## Searching over the biaxial strain in the (001) plane for a wanted volume per atom in Li4Mg (C2/m)

The question is at what biaxial strain in the (001) plane the volume per atom of Li4Mg (C2/m) equals 20.440 Å³, give or take 0.100 Å³. Each run is a MACE-MPA-0 calculation in MACE. Calculations can be done at -3, -1.5, 0, +1.5 and +3 % and at no other setting.

A first run at +3 % comes out at 21.399 Å³. The value so far is too high. Since stretching a crystal usually gives it more volume, the next setting to try is 0 %. It gives 20.410 Å³. That is within the tolerance, so the search stops here.